### Screening crystals of three elements by band gap

Among 13 crystals of three elements, we look for one with a band gap of 2.49 eV ± 0.08 eV. Candidates are calculated one by one with HSE03 in VASP. The calculations start from structures that had already been relaxed with PBEsol. The mean atomic mass of each candidate is known in advance and given below.

| candidate | structure | mean atomic mass (u) |
|---|---|---|
| CsCuO2 | Cmcm | 57.1 |
| K4BrCl3 | Pm-3m | 42.8 |
| ZnCd2S3 | P3m1 | 64.4 |
| ScAuSe2 | P3m1 | 100.0 |
| CdSnO3 | R-3 | 55.8 |
| LaScO3 | P-6m2 | 46.4 |
| Zn8Se3S5 | P3m1 | 57.5 |
| AlIn3P4 | P-4m2 | 61.9 |
| ZrHfSe4 | Pc | 97.6 |
| CaMg2Bi2 | P-3m1 | 101.3 |
| HfPtSi | Pnma | 133.9 |
| RuOsP4 | P2_1/c | 69.2 |
| GaIn2P3 | P3m1 | 65.4 |

In earlier results on crystals of three elements, the band gap was mostly smaller for those with a higher mean atomic mass. This trend guides the choice. The first calculation, for ScAuSe2, gives a band gap of 0.60 eV. The result lies below the target. A crystal with a lower mean atomic mass comes next, GaIn2P3 (65.4 u), and gives 1.26 eV. This is too low, so the next candidate has a lower mean atomic mass: K4BrCl3, at 42.8 u. It gives 6.01 eV. A linear estimate from the last two results places the target near a mean atomic mass of 59.5 u. The closest candidate left is Zn8Se3S5, at 57.5 u, which yields 2.45 eV. The result meets the target, so this crystal ends the search.